At what pressure does the Fermi velocity of Zn2HgSn (F-43m) reach 11.818 ×10⁵ m/s, to within 0.030 ×10⁵ m/s? This is answered with a series of PBEsol calculations in VASP 6.6.1. Calculations can be carried out only at 0, 1, 2, 3 and 4 GPa, so any answer is restricted to these settings.

At 2 GPa, the initial run yields 11.601 ×10⁵ m/s. The result falls short of the target. To establish the direction, a further run is made at 3 GPa, returning 11.719 ×10⁵ m/s.

Drawing a straight line through the two most recent points suggests about 3.8 GPa. The closest setting that can be used is 4 GPa, yielding 11.836 ×10⁵ m/s. This lies within the tolerance, so the search ends.